# Finding the biaxial strain in the (001) plane that gives Lu2NbAlO7 (Cm) a wanted density

The task: find the biaxial strain in the (001) plane at which Lu2NbAlO7 (Cm) has a density of 6.077 g/cm³, to within 0.009 g/cm³. Each run is a MACE-MPA-0 calculation in MACE. Keep in mind that runs can be done at -0.8, 0, +0.8 and +1.6 % and nowhere in between.

Start with 0 %: the result is 6.103 g/cm³.

The value is too high. Since stretching a crystal usually lowers its density, the next setting to try is +0.8 %, which gives 6.057 g/cm³. No setting hits the target. The neighbours 0 % and +0.8 % give results on either side of 6.077 g/cm³, but neither is within the tolerance. The closer one is +0.8 %, with 6.057 g/cm³. A straight line between the two reaches 6.077 g/cm³ at about +0.45 %.